This search covers 15 films with (11-20) faces. The goal is a surface energy of 1.292 J/m² within 0.080 J/m², and candidates are calculated one after another using PET-OMAD-S+D3(BJ) in UPET 0.3.1. The table below lists the mean nearest-neighbour distance of each candidate, taken from earlier calculations.

```json
[
  {"candidate": "Ga2BSbAs2(11-20)", "crystal structure": "P3m1", "film": "5.8 Å", "mean nearest-neighbour distance (Å)": 2.26},
  {"candidate": "NaNbSe2(11-20)", "crystal structure": "P6_3/mmc", "film": "3.5 Å", "mean nearest-neighbour distance (Å)": 2.64},
  {"candidate": "Al4C3(11-20)", "crystal structure": "R-3m", "film": "8.4 Å", "mean nearest-neighbour distance (Å)": 1.95},
  {"candidate": "K4ZnAs2(11-20)", "crystal structure": "R-3m", "film": "8.5 Å", "mean nearest-neighbour distance (Å)": 2.80},
  {"candidate": "TiSi3C4(11-20)", "crystal structure": "P3m1", "film": "7.8 Å", "mean nearest-neighbour distance (Å)": 1.85},
  {"candidate": "Ga4InSb5(11-20)", "crystal structure": "R3m", "film": "4.4 Å", "mean nearest-neighbour distance (Å)": 2.62},
  {"candidate": "Sc2AlInN4(11-20)", "crystal structure": "P3m1", "film": "6.9 Å", "mean nearest-neighbour distance (Å)": 1.97},
  {"candidate": "LaYO3(11-20)", "crystal structure": "P3m1", "film": "3.8 Å", "mean nearest-neighbour distance (Å)": 2.17},
  {"candidate": "Mg3ZnO4(11-20)", "crystal structure": "R-3m", "film": "6.0 Å", "mean nearest-neighbour distance (Å)": 2.00},
  {"candidate": "Hg3TeS2(11-20)", "crystal structure": "P3m1", "film": "8.5 Å", "mean nearest-neighbour distance (Å)": 2.52},
  {"candidate": "GaAlN2(11-20)", "crystal structure": "P3m1", "film": "4.7 Å", "mean nearest-neighbour distance (Å)": 1.84},
  {"candidate": "In2AsP(11-20)", "crystal structure": "R3m", "film": "8.5 Å", "mean nearest-neighbour distance (Å)": 2.55},
  {"candidate": "ZnBeCdSe3(11-20)", "crystal structure": "P3m1", "film": "5.9 Å", "mean nearest-neighbour distance (Å)": 2.32},
  {"candidate": "AlIn2AsP2(11-20)", "crystal structure": "P3m1", "film": "6.1 Å", "mean nearest-neighbour distance (Å)": 2.45},
  {"candidate": "AlGaInN3(11-20)", "crystal structure": "P3m1", "film": "8.1 Å", "mean nearest-neighbour distance (Å)": 1.91}
]
```

Earlier results for films with (11-20) faces show that those with a larger mean nearest-neighbour distance mostly have a lower surface energy. We use this to guide the choice of the next candidate.

We start with Ga4InSb5(11-20). It gives 0.659 J/m².

Since the value is too low, the next choice is ZnBeCdSe3(11-20), whose mean nearest-neighbour distance of 2.32 Å is smaller. It yields 0.601 J/m².

The result for ZnBeCdSe3(11-20) moved away from the target, against the rule of thumb, so mean nearest-neighbour distance is not all that counts. The search continues. To bring the value up toward the target, we try a smaller mean nearest-neighbour distance. Sc2AlInN4(11-20), at 1.97 Å, gives 1.894 J/m².

A straight line through the last two results suggests a mean nearest-neighbour distance near 2.13 Å. LaYO3(11-20), at 2.17 Å, is the nearest remaining candidate and yields 1.250 J/m².

This is close enough to the target, and the search among the candidates ends here after four runs.